A search among crystals of space group R-3m for a given density

This search looks among 13 crystals of space group R-3m for one with a density of 4.91 g/cm³, within 0.30 g/cm³. Candidates are calculated one by one with CHGNet 0.3.0 in the chgnet package. All candidates have a known mean atomic mass. The table gives these values.

| candidate | mean atomic mass (u) |
|---|---|
| Zr3HfS8 | 59.1 |
| NiPt | 126.9 |
| Sn5Se3S2 | 89.5 |
| CoPdO2 | 49.3 |
| CoCu3Pt4O8 | 72.4 |
| Sc2AsTe | 73.1 |
| Hf2CN | 95.7 |
| CoRh | 80.9 |
| LiCoO2 | 24.5 |
| BaSrZrHfO6 | 59.1 |
| ZnPbTe2 | 131.9 |
| ZrRuN2 | 55.1 |
| Sc2SeC | 45.2 |

For crystals of space group R-3m, earlier results link the mean atomic mass and the density. A higher mean atomic mass mostly means a higher density. The choice of candidates follows this rule. First, Sc2AsTe is calculated. The result is 5.23 g/cm³. This is too high, so the next candidate has a lower mean atomic mass: CoCu3Pt4O8, with 72.4 u. It gives 10.64 g/cm³. The result for CoCu3Pt4O8 moved away from the target, against the rule of thumb. So the mean atomic mass is not all that counts. The search goes on. Since the value is too high, we move to a lower mean atomic mass. The candidate is LiCoO2 (24.5 u), which gives 4.94 g/cm³. This crystal is the one we looked for. The search ends here.